Among 14 crystals that contain sulfur, a crystal with a longitudinal speed of sound of 5.749 km/s, within 0.090 km/s, was sought. Candidates were calculated one after another using vdW-DF-cx in SIESTA 5.4.2.

Values of volume per atom for each candidate, taken from earlier calculations, were as follows.

\begin{tabular}{lr}
\hline
candidate & volume per atom (Å³) \\
\hline
PbS (rock salt) & 26.5 \\
Sn2SeS (R-3m) & 26.1 \\
SeS (C2) & 22.5 \\
CdS (P6\_3mc) & 24.8 \\
YPbPS (P4/mmm) & 24.1 \\
TiPbSO2 (P4/mmm) & 15.2 \\
Cd2HgSeS2 (P3m1) & 26.9 \\
Pb2SeS (R-3m) & 27.9 \\
CdHgSeS (P3m1) & 26.7 \\
GeS2 (I-42d) & 22.6 \\
LuS (rock salt) & 19.0 \\
MgHgS2 (R3m) & 24.6 \\
Cu2ZnSnS4 (I-42m) & 19.9 \\
Ca2SeS (P4/mmm) & 24.3 \\
\hline
\end{tabular}

In earlier results for crystals that contain sulfur, a lower longitudinal speed of sound was mostly found where the volume per atom was larger. This trend guided the search.

1. For the first candidate, CdS, the calculated longitudinal speed of sound was 4.247 km/s.
2. Being too low, the value called for a crystal with a smaller volume per atom. LuS, at 19.0 Å³, was chosen and gave 4.408 km/s.
3. Since the last result fell short of the target, TiPbSO2 was tried next, as its volume per atom of 15.2 Å³ was smaller. It gave 5.671 km/s.

This crystal was within the tolerance of the target, and the search ended after three runs.